## Screening crystals that contain tungsten for a prescribed maximum zone-centre phonon frequency without LO shift

A crystal with a maximum zone-centre phonon frequency without LO shift of 314.9 cm⁻¹ within 10.0 cm⁻¹ is sought among 14 crystals that contain tungsten. The calculations, performed one candidate at a time, employ LDA in GPAW. The mean nearest-neighbour distance of each candidate, known from earlier calculations, is listed below.

```
candidate  structure  mean nearest-neighbour distance (Å)
WMo        CsCl type                               2.7014
WMoS4          P-6m2                               2.3810
WO3        ReO3 type                               1.8818
WAs           I4_1md                               2.5278
WS3        ReO3 type                               2.3024
WS2         P6_3/mmc                               2.3849
Nb2WMo          P2/m                               2.7424
HfW        CsCl type                               2.8297
NbW        CsCl type                               2.7541
AgW3           Fm-3m                               2.7238
WSiGe           Cmcm                               2.6132
TaNbRuW        F-43m                               2.7184
WMoTe4         P-6m2                               2.6879
TaRuW2         F-43m                               2.7044
```

Within crystals that contain tungsten, a larger mean nearest-neighbour distance has mostly been found together with a lower maximum zone-centre phonon frequency without LO shift in previous results, and this observation informs which candidate is examined next.

1. The search starts with WMoS4, which gives 473.0 cm⁻¹.
2. The value lies above the target. The next candidate, WMo, has a larger mean nearest-neighbour distance of 2.7014 Å and gives 184.4 cm⁻¹.
3. From a straight line through the last two results, a mean nearest-neighbour distance of about 2.5565 Å is expected to meet the target. The remaining candidate nearest to this is WAs, at 2.5278 Å, giving 283.6 cm⁻¹.
4. A straight line through the last two results places the target at a mean nearest-neighbour distance of about 2.4730 Å. Among the remaining candidates, WS2 (2.3849 Å) comes closest and gives 441.3 cm⁻¹.

We report a negative outcome for this search. The available results, together with the rule used to guide it, place the mean nearest-neighbour distance of the wanted crystal between 2.3849 Å and 2.5278 Å. No candidate that remains untested falls in this window. Among the crystals evaluated, WAs came closest, with 283.6 cm⁻¹.